Share of Pb replaced by Sn needed for a target density in PbI2 (CdI2 type)

Search over share of Pb replaced by Sn for PbI2 (CdI2 type). Goal: density = 5.368 g/cm³ within 0.050 g/cm³. Runs: PBE+D3(BJ), VASP 6.6.1. Runs are available only at 0, 25, 50, 75 and 100 %.

Run 1, at 25 %: 5.866 g/cm³. Above target, direction unknown from one point. Second run at 0 % gives 6.101 g/cm³. A line through the last two results gives about 78 %. Nearest setting is 75 %, result 5.381 g/cm³. This is within the tolerance around the target of 5.368 g/cm³, so the search ends here after three runs.